We are looking for a crystal among 8 point defects in crystals that contain sulfur whose change in volume per atom is 0.954 %, to within 0.100 %. Each candidate is calculated with r2SCAN in the unnamed code, one after the other.

We start from the distance to the site's neighbours of each candidate, which earlier calculations provide:

```
candidate,crystal structure,defect,mean distance to neighbours (Å)
Cu2GeS3,Imm2,"Te-doped, cell of 30 atoms",2.582
ZnHgSiS4,I-4,"Ge-doped, cell of 56 atoms",2.220
Li2In2SeS3,C2,8.33% P,2.570
CuPtAsS2,Cmc2_1,"Sb-doped, cell of 30 atoms",2.652
Cd2SeS,P-4m2,"I-doped, cell of 32 atoms",3.036
ZnAg2SnS4,I-42m,"Te-doped, cell of 32 atoms",2.737
Re3MoTe4S4,R3m,"Bi-doped, cell of 48 atoms",2.777
Cd3SeS2,P-3m1,25% Bi,3.151
```

For point defects in crystals that contain sulfur, previous results suggest that the distance to the site's neighbours and the change in volume per atom tend to rise together: a larger distance to the site's neighbours mostly means a larger change in volume per atom. The search makes use of this.

1. A first run for Ge-doped ZnHgSiS4 yields 0.322 %.
2. Since the value is too low, we picked Li2In2SeS3 with 8.33% P, which has a larger distance to the site's neighbours of 2.570 Å. The result is 0.667 %.
3. The last two results define a straight line that reaches the target at a distance to the site's neighbours of about 2.861 Å. Among those left, Bi-doped Re3MoTe4S4 is closest (2.777 Å), and its result is 3.998 %.
4. Drawing a straight line through the last two results, we expect the target at a distance to the site's neighbours of roughly 2.588 Å. Te-doped Cu2GeS3, with 2.582 Å, is the nearest remaining candidate and gives 2.722 %.

The search has ended without a match. Taken together, the results so far and the rule that guided the search place the wanted crystal at distance to the site's neighbours between 2.570 Å and 2.582 Å, but none of the untried candidates falls in that range. The nearest result came from Li2In2SeS3 with 8.33% P, at 0.667 %.